Among 13 crystals of space group R3c, I look for one with a minimum optical phonon frequency of 132.5 cm⁻¹, within 5.0 cm⁻¹, calculating one candidate at a time with PBE in the unnamed code.

From earlier calculations, the candidates have the following values of volume per atom.

| candidate | volume per atom (Å³) |
|---|---|
| LiSbS3 | 20.7 |
| AlBiO3 | 11.4 |
| GaInO3 | 11.5 |
| GdGaO3 | 11.8 |
| LiTaS3 | 19.4 |
| ScBiO3 | 14.1 |
| RuBiO3 | 12.3 |
| ZnSnO3 | 11.7 |
| NaTaS3 | 21.7 |
| AlGaO3 | 9.4 |
| LiTaO3 | 10.8 |
| ScAlO3 | 10.0 |
| TaAgS3 | 20.7 |

Among crystals of space group R3c, a larger volume per atom mostly goes with a lower minimum optical phonon frequency, according to earlier results. That guides which candidate I try.

1. LiTaS3 goes first, at 47.6 cm⁻¹.
2. That is too low, so I take a crystal with a smaller volume per atom next: RuBiO3, whose volume per atom is 12.3 Å³. It gives 73.5 cm⁻¹.
3. Since the result lies below the target, I pick AlGaO3, whose volume per atom is smaller at 9.4 Å³. It gives 179.7 cm⁻¹.
4. From the last two results, a straight line gives about 10.7 Å³ for the volume per atom. I take LiTaO3 (10.8 Å³), the nearest candidate left, and get 134.0 cm⁻¹.

This meets the target 132.5 cm⁻¹ within the tolerance, and the search ends with this crystal.